Search over share of Ge replaced by Sn for a wanted Debye temperature of Mg2Ge (antifluorite)

For Mg2Ge (antifluorite), the share of Ge replaced by Sn was sought at which the Debye temperature equals 399 K, within 6 K. The answer was obtained from PBEsol calculations in VASP 6.6.1. Calculations are restricted to the settings 0, 25, 50, 75 and 100 %, and no others can be run.

A first run was made at 50 % and gave 360 K. Too low a value was obtained, and one run does not show which way to go. A second run at 25 % gave 397 K. The search was finished after two runs: at 25 %, 397 K was obtained, which meets the target of 399 K.